The question here is which of 12 crystals of space group Pm that contain phosphorus has a lattice parameter c of 9.89 Å, within 0.07 Å. I calculated the lattice parameter c for one candidate at a time with LDA in GPAW 26.7.0. The candidates and their known mean atomic masses are as follows.

\begin{tabular}{lr}
\hline
candidate & mean atomic mass (u) \\
\hline
Al3InAs3P & 56.4 \\
Al3SbAs3P & 57.3 \\
Ga2Sb2As3P & 79.8 \\
GaIn3SbAs2P & 89.6 \\
Al3InP4 & 40.0 \\
Al3GaAs2P2 & 45.3 \\
Al2Ga2AsP3 & 45.2 \\
In4SbAs2P & 95.2 \\
AlGa3As2P2 & 56.0 \\
Ga2In2As3P & 78.1 \\
Al3GaAs3P & 50.8 \\
Al4SbAs2P & 51.3 \\
\hline
\end{tabular}

The choice was guided by earlier results for crystals of space group Pm that contain phosphorus, in which a higher mean atomic mass mostly came with a larger lattice parameter c. A first calculation for Al4SbAs2P gave 8.07 Å. The value was too low. Ga2Sb2As3P has a higher mean atomic mass (79.8 u) and gave 9.87 Å. That places the crystal within the tolerance, and the search among the candidates ended there.